Using MACE 0.3.16 with MACE-MPA-0, volume per atom is calculated candidate by candidate to find which of 10 crystals of space group P4/mmm that contain oxygen reaches 20.4 Å³ within 0.1 Å³. The mean atomic mass of each candidate is already known and listed below.

| candidate | mean atomic mass (u) |
|---|---|
| Sr2RuBiO6 | 58.1 |
| Sr2VInO6 | 43.7 |
| BaZr2SnO6 | 53.4 |
| Sr2HfTiO6 | 49.8 |
| NaCa2V3O10 | 26.0 |
| HfTi2Pb3O9 | 69.3 |
| YPbPO | 85.8 |
| Zn3GeO4 | 41.6 |
| SrTa2PbO6 | 75.3 |
| Ba2Ca2CdPd3O8 | 57.2 |

Among crystals of space group P4/mmm that contain oxygen, a higher mean atomic mass has mostly gone with a larger volume per atom in earlier results. The choice of candidates follows this trend. For Sr2RuBiO6, the first candidate, the calculated volume per atom is 14.8 Å³. Next is YPbPO, whose mean atomic mass of 85.8 u is higher. Its result is 20.4 Å³. With this, the crystal sought is found after two runs.